The target was a shear modulus of 11.3 GPa, within 0.7 GPa, among 12 crystals of space group Cm that contain selenium. Calculations used PET-MAD-S 1.6 in UPET 0.3.1, one candidate at a time.

The table below records the volume per atom of each candidate, taken from earlier calculations.

\begin{tabular}{lr}
\hline
candidate & volume per atom (Å³) \\
\hline
ZnCd3Se4 & 27.2 \\
Hg4Te2SeS & 31.6 \\
Mg3ZnCd2Se3S3 & 24.6 \\
Al4Cd2Se5S3 & 21.5 \\
Hf4TeSe2S5 & 24.7 \\
Ga4Te2Se3S & 28.2 \\
Ir3Te2Se4 & 21.1 \\
VGaSb4Se10 & 28.9 \\
Mg5Cd5Se8S2 & 26.8 \\
Zn3CdSeS3 & 21.8 \\
MgZn4Cd3Se3S5 & 23.2 \\
SnPb5Se3S3 & 27.8 \\
\hline
\end{tabular}

Earlier results for crystals of space group Cm that contain selenium showed that those with a larger volume per atom mostly had a lower shear modulus. This trend guided the choice of candidates.

First, Hf4TeSe2S5 was calculated. Its shear modulus came out as 28.2 GPa. Too high. A larger volume per atom was sought, and VGaSb4Se10, at 28.9 Å³, gave 11.3 GPa. This was the crystal sought, and the search for 11.3 GPa ended after two runs.